The pressure at which the lattice parameter c of W3MoO12 (P4/mmm) reaches 3.813 Å, within 0.002 Å, was determined by calculations with PET-OMat-S in UPET 0.3.1. The settings at which runs are possible are limited to 0, 3, 6 and 9 GPa.

A first run was made at 0 GPa and gave 3.848 Å.

It is known that pressure usually shortens the lattice parameters. With the current value too high, the search was therefore moved to 3 GPa, where 3.831 Å was found.

The last two runs, joined by a straight line, reach the target at about 6.2 GPa. The run at 6 GPa, the nearest available setting, gave 3.814 Å.

This lies within the tolerance, and the search was stopped after three runs.

For reference, the runs are collected in the table below, in order of execution.

```
pressure (GPa)  c (Å)
0               3.848
3               3.831
6               3.814
```